I want the biaxial strain in its plane that brings the film height of HfTeSe (single layer) to 3.60 Å, within 0.01 Å, and I find it through PBE calculations in GPAW 26.7.0. The workflow only runs at a fixed set of settings, so I can choose among 0, +1.2, +2.4 and +3.6 % and no other values.

At 0 %, the first calculation yields 3.69 Å.

Because the first run, at the end of the range, gave a value that was too high, I could only move in one direction. I chose +2.4 % and obtained 3.60 Å. With that, the target is met and no further runs are needed.